The task is to pick out, from 9 crystals that contain nitrogen, a crystal whose maximum zone-centre phonon frequency without LO shift is 951.3 cm⁻¹ within 20.0 cm⁻¹. Candidates are run one after another with PET-OMAD-S in UPET. Each candidate's mean atomic mass, known beforehand, is listed below.

| candidate | structure | mean atomic mass (u) |
|---|---|---|
| YN | rock salt | 51.5 |
| GaAlN2 | P4/mmm | 31.2 |
| Al4SbP2N | Pmm2 | 38.2 |
| Si5CN8 | F-43m | 18.9 |
| Al2GaAsN2 | I-4m2 | 37.8 |
| AlCu2IN2 | I-4m2 | 51.5 |
| Hf2Nb3N5 | R-3m | 70.6 |
| LuScIn2N4 | P2/m | 63.2 |
| NbN | WC type | 53.5 |

Past results for crystals that contain nitrogen: where the mean atomic mass is higher, the maximum zone-centre phonon frequency without LO shift is mostly lower. Choosing candidates on that basis. The first crystal calculated is NbN, giving 539.6 cm⁻¹. Going to a lower mean atomic mass because the value is too low: GaAlN2, mean atomic mass 31.2 u, result 641.9 cm⁻¹. Result below target. Next candidate Si5CN8, whose mean atomic mass of 18.9 u is lower. It gives 1043.8 cm⁻¹. Stopping the search here. Judging by the results and the rule behind the search, the wanted mean atomic mass should lie between 18.9 u and 31.2 u, and there is no untried candidate in that range. Closest so far is Si5CN8 at 1043.8 cm⁻¹, against a target of 951.3 cm⁻¹.